Band gap across crystals of three elements: looking for a match

Goal: among 10 crystals of three elements, one with a band gap of 2.6 eV, within 0.1 eV. I run HSEsol+SOC in the unnamed code on the candidates one after the other. All geometries come from an earlier relaxation with PBE.

The table below gives the mean atomic mass of each candidate, which I already had.

| candidate | structure | mean atomic mass (u) |
|---|---|---|
| Ni2TeSe | P-6m2 | 81.0 |
| TaBC2 | R3m | 53.9 |
| GaAlN2 | P-4m2 | 31.2 |
| GaAlSb2 | P-4m2 | 85.1 |
| GaAlP2 | P-4m2 | 39.7 |
| AlGaBi2 | P-4m2 | 128.7 |
| ScInN2 | R-3m | 46.9 |
| GaAlAs2 | P-4m2 | 61.6 |
| ScGaN2 | R-3m | 35.7 |
| ScAlN2 | R-3m | 25.0 |

Among crystals of three elements, a higher mean atomic mass has mostly gone with a smaller band gap in earlier results, so I let that guide the choice. Candidate 1 is GaAlAs2. Result: 1.5 eV. The result is below the target, so I picked ScGaN2, with a lower mean atomic mass of 35.7 u. Result: 2.6 eV. That matches 2.6 eV within tolerance, so I have my crystal.